Finding the strain along [001] under uniaxial stress at which TiN (rock salt) reaches a target volume per atom

Question: at which strain along [001] under uniaxial stress does the volume per atom of TiN (rock salt) reach 9.346 Å³, within 0.020 Å³? Calculations with LDA in SIESTA 5.4.2 answer it. Runs are possible only at -3, -1.5, 0, +1.5 and +3 %.

At 0 %, the first result is 9.142 Å³. The current result is too low. It is known that stretching a crystal usually gives it more volume. This points to +3 %, which gives 9.335 Å³. That is within the tolerance. The search ends after two runs.